# Which pressure gives Zr5TaC4 (P3m1) the wanted lattice parameter a

This search looks for the pressure at which the lattice parameter a of Zr5TaC4 (P3m1) comes to 3.2878 Å, within 0.0020 Å, using PW91 in SIESTA. Only the settings 0, 1.5, 3 and 4.5 GPa are available for runs.

We start at 3 GPa and obtain 3.2775 Å. Because pressure usually shortens the lattice parameters, a result that is too low points to 1.5 GPa as the next setting. That run gives 3.2889 Å.

The result matches the target of 3.2878 Å within the tolerance, and the search stops after two runs. To reach exactly 3.2878 Å, interpolation between the runs suggests a setting of about 1.64 GPa.